WSiGe (Pmmn): control of the density of states near the Fermi level by variation of the thickness of a film with (010) faces

For WSiGe (Pmmn), the thickness of a film with (010) faces is sought at which a density of states near the Fermi level of 0.561 states/eV per atom is obtained, with a tolerance of 0.030 states/eV per atom. All runs were carried out with PBEsol in GPAW. Runs are possible at 4, 8, 12 and 16 Å only, and no other settings were considered.

At 4 Å, a value of 1.089 states/eV per atom is obtained. Since the value at the extreme setting used first was too high, the search was continued on the only remaining side, with 12 Å. A value of 0.629 states/eV per atom was obtained. Although the last step was in the correct direction, it was too small. A run at 16 Å, further along, yields 0.542 states/eV per atom. This result meets the target within the tolerance. The search was accordingly concluded, three runs having been made in all.